The task is to find the biaxial strain in the (0001) plane that gives GaN (wurtzite) a minimum direct gap of 1.46 eV, to within 0.02 eV. The minimum direct gap is calculated with PBE in VASP 6.6.1. Runs are possible at 0, +1, +2 and +3 % and at no other setting.

Starting at 0 %, we obtain 1.71 eV. With the first run at the edge of the range and its value too high, one side of the range is closed. The next run is at +1 %. Its value is 1.61 eV. The target is still ahead. The next setting, +3 %, gives 1.33 eV. A linear estimate from the last two runs puts the target near +2.1 %. We run at +2 %, the closest available setting, and obtain 1.47 eV. This meets the target of 1.46 eV. The setting is +2 %, with a value of 1.47 eV, found after four runs.